## Finding the pressure that gives YInN2 (R-3m) the wanted minimum direct gap

To find the pressure that brings the minimum direct gap of YInN2 (R-3m) to 2.083 eV, within a tolerance of 0.010 eV, a sequence of AM05 calculations was run with Elk. The structures had been optimised beforehand with PBEsol, a different method from that of the present calculations. Only the settings 0, 1.5, 3 and 4.5 GPa are accessible to the calculations, which restricts the comparison to these points.

The first run, at 4.5 GPa, gives 2.146 eV.

A value that is too high at the very end of the range leaves only the settings on one side to be tried, and the search accordingly moved to 1.5 GPa, where the result was 2.016 eV.

Linear estimation from the two most recent results places the target near 3.0 GPa. The closest setting on offer is 3 GPa, where the result is 2.082 eV.

This value is within the tolerance of the target, so no further runs were needed, and the search was complete after three runs.